Calculations with CHGNet 0.3.0, run in the chgnet package, are used here to find which of 12 films that contain tin has a surface energy of 0.878 J/m², within a tolerance of 0.030 J/m², testing one candidate at a time. Previous calculations have established the mean nearest-neighbour distance of every candidate. These values are collected in the following table.

```
candidate,crystal structure,film,mean nearest-neighbour distance (Å)
SrSnO3(001),Pnma,11.6 Å,2.142
SnPbTe2(11-20),R-3m,9.0 Å,2.997
YSn3(111),Cu3Au type,10.7 Å,3.194
La2NiSnO6(010),P2_1/c,11.6 Å,2.124
SnSe(110),rock salt,4.2 Å,2.793
Ni3Sn(111),Cu3Au type,4.2 Å,2.473
MgSnO3(11-20),R-3,5.3 Å,2.021
GeSn3C2(11-20),P3m1,5.7 Å,2.084
Na2CoSnO4(010),C2/m,4.7 Å,2.063
SnSiO4(010),Cmmm,6.4 Å,1.849
Pd3Sn(111),Cu3Au type,9.2 Å,2.784
TiCo2Sn(110),Heusler,4.2 Å,2.409
```

Earlier results for films that contain tin show that those with a larger mean nearest-neighbour distance mostly have a lower surface energy. This trend guides the choice among the candidates. The calculation for SnSe(110), the first candidate, gives 0.098 J/m². The result is below the target. Turning to a crystal with a smaller mean nearest-neighbour distance, we pick SnSiO4(010) (1.849 Å) and get 0.863 J/m². This result is within the tolerance, and so this crystal is the answer to the search.